**Screening crystals that contain nitrogen for a set band gap**

Which of 13 crystals that contain nitrogen has a band gap of 3.0 eV, within 0.2 eV? We calculate the band gap with r2SCAN in Quantum ESPRESSO, one candidate at a time. The structures used here come from an earlier relaxation with PBE+D3(BJ).

The mean atomic mass of the candidates is already available and is listed here.

```
candidate	structure	mean atomic mass (u)
NbBrN	P-3m1	62.27
HfTi3N4Cl4	Cmm2	43.33
AlB3PN3	Pmm2	16.55
ZrBrN	Pmmn	61.71
NaH2N	P4_2/ncm	9.75
Ti2BrN2Cl	Pmm2	39.85
B2PN	Cmm2	16.65
LiH2N	P4_2/ncm	5.74
AlB5N6	P-62m	13.76
Zr2BrN2Cl	Pmm2	54.30
KH2N	P4_2/ncm	13.78
AlBN2	P-3m1	16.45
TaBrN	P-3m1	91.62
```

Among crystals that contain nitrogen, a higher mean atomic mass usually goes with a smaller band gap, according to earlier results. This helps us decide which candidate to try next. The search opens with NbBrN, whose calculated band gap is 0.0 eV. The result is below the target. We therefore move to a lower mean atomic mass and try NaH2N (9.75 u), which gives 3.0 eV. This is the crystal that meets the target, found after two runs.